**Reaching a target volume per atom in Zr3MoC4 (C2/m) by adjusting the strain along [001] under uniaxial stress**

Which strain along [001] under uniaxial stress gives Zr3MoC4 (C2/m) a volume per atom of 12.45 Å³, within 0.02 Å³? Calculations with r2SCAN, carried out in VASP 6.6.1, settle this. Calculations are available only at 0, +1.5, +3 and +4.5 %.

A first run at 0 % gives 12.25 Å³. Because stretching a crystal usually gives it more volume, the search can respond to a value that is too low in a definite way. It continues with +1.5 %. That run gives 12.35 Å³.

A straight line through the last two runs reaches the target at about +3.0 %. The nearest available setting is +3 %, which gives 12.46 Å³. With this value the target is reached within the tolerance. The search is complete.